Tuning the volume per atom of ZrTiO4 (Pc): a search over biaxial strain in the (010) plane

The volume per atom of ZrTiO4 (Pc) is calculated at several values of biaxial strain in the (010) plane with LDA in Quantum ESPRESSO 7.5, until it reaches 10.570 Å³ to within 0.020 Å³. Runs can be carried out at -3.6, -2.4, -1.2 and 0 %, and nowhere in between.

The initial calculation, at -2.4 %, returns 10.358 Å³. At this stage the result is too low. It is known that stretching a crystal usually gives it more volume, so the search moved to -1.2 %, which gave 10.464 Å³. On a linear estimate from the two latest runs, the target lies near 0.0 %. The nearest setting is 0 %, giving 10.579 Å³. This meets the target within the tolerance, so the search is complete after three runs.